**Effect of pressure on the minimum direct gap of AlAgS2 (I-42d)**

The question is which pressure brings the minimum direct gap of AlAgS2 (I-42d) to 2.568 eV, within 0.007 eV. It is answered with r2SCAN in VASP 6.6.1. The data set covers 0, 1, 2 and 3 GPa and no other settings.

The search begins at 0 GPa, with a result of 2.518 eV. The first run used a setting at one end of the range. Its result was too low. Only settings on one side are left. The next run uses 2 GPa and gives 2.608 eV.

A straight line through the last two runs reaches the target at about 1.1 GPa. The nearest available setting is 1 GPa. It gives 2.564 eV. This is within the tolerance. The search ends here.